Among 17 crystals of space group P4/mmm that contain ruthenium, we look for a density of states near the Fermi level of 1.039 states/eV per atom within 0.040 states/eV per atom, computing each candidate with PBE in FLEUR MaX-R8.1. We start from the mean atomic mass, which is known for all candidates:

| candidate | mean atomic mass (u) |
|---|---|
| Sr2ZrRuO6 | 46.35 |
| CaRuSO2 | 41.04 |
| Ti2MnRu | 62.94 |
| Al2CoRu | 53.49 |
| TaCu2Ru | 102.28 |
| NbRu | 96.99 |
| TaNi2Ru | 99.85 |
| CoRu2W | 111.23 |
| CoNiRu2 | 79.94 |
| AlRu2W | 103.24 |
| TaNb2Ru3 | 111.66 |
| CoRuSi2 | 54.04 |
| NbCoRu2 | 88.49 |
| TiAlRu2 | 69.25 |
| SrRuSO2 | 50.55 |
| TaRu | 141.01 |
| Ni2Ru3 | 84.12 |

For crystals of space group P4/mmm that contain ruthenium, earlier results link a higher mean atomic mass with a higher density of states near the Fermi level in most cases. The next choice relies on this. The search opens with CoRu2W. Its density of states near the Fermi level is 0.859 states/eV per atom. To raise the result, we pick TaNb2Ru3, whose mean atomic mass is higher at 111.66 u. The calculation gives 1.027 states/eV per atom. This crystal is the one the search looks for, and the search ends after two runs.